Which of 11 crystals that contain aluminium has an elastic constant C33 of 290 GPa, within 10 GPa? The elastic constant C33 is calculated with PBEsol in GPAW, one candidate at a time. In the following table, the volume per atom known from earlier calculations is shown for each candidate.

| candidate | structure | volume per atom (Å³) |
|---|---|---|
| Al2Ir | P4/mmm | 16.91 |
| Al4Sb2AsP | P3m1 | 25.24 |
| AlAs | wurtzite | 22.96 |
| AlGaIr2 | P4/mmm | 13.64 |
| Al6Ru | R-3 | 14.95 |
| Al2SbP | P-4m2 | 24.49 |
| TiAl | P4/mmm | 15.79 |
| AlCd2AuTe4 | I-42m | 31.58 |
| CaAl2Se4 | I-4 | 25.28 |
| Ta2Al3Rh | P6_3/mmc | 15.14 |
| NbAl2 | P6/mmm | 16.03 |

The choice is guided by earlier results for crystals that contain aluminium, in which the elastic constant C33 is mostly lower where the volume per atom is larger. Starting with Al6Ru, the result is 201 GPa. As the value lies below the target, AlGaIr2 is selected, having a smaller volume per atom of 13.64 Å³. It gives 291 GPa. This is the crystal that was sought, and the search ends after two runs.